This section determines, by calculation with LDA in SIESTA, the biaxial strain in the (001) plane that gives Ba2TaIrO6 (P4/mmm) a mean nearest-neighbour distance of 2.139 Å to within 0.002 Å. At settings other than 0, +1.5, +3 and +4.5 %, no runs could be done.

The calculation at +3 % serves as a starting point and gives 2.160 Å. The current result is too high, and stretching a crystal usually moves its atoms apart. This fixes the side on which the next setting is chosen. At +1.5 % the calculation gives 2.149 Å.

A linear estimate from the last two results places the target near +0.1 %. The run is made at 0 %, the closest available setting, and yields 2.138 Å. The deviation from the target is now within the tolerance, and the search is concluded.

Each of the runs discussed above appears in the table below, in order of execution.

```
strain (%)  mean nearest-neighbour distance (Å)
3                                         2.160
1.5                                       2.149
0                                         2.138
```